I want to know at which strain along [100] under uniaxial stress the density of Bi4AsIO4 (C2/m) comes to 9.412 g/cm³, within 0.006 g/cm³. To find out, I run PBEsol+D3(BJ) calculations in SIESTA. For this question, I am limited to 0, +0.75, +1.5 and +2.25 %.

I start with a run at 0 % and obtain 9.527 g/cm³. My result is too high at this point. Since stretching a crystal usually lowers its density, the next setting should be +1.5 %. It gives 9.449 g/cm³. The linear estimate from the last two runs puts the target at about +2.21 %. The nearest setting I can use is +2.25 %, and there I get 9.411 g/cm³. That is close enough to the target of 9.412 g/cm³, and I stop after three runs.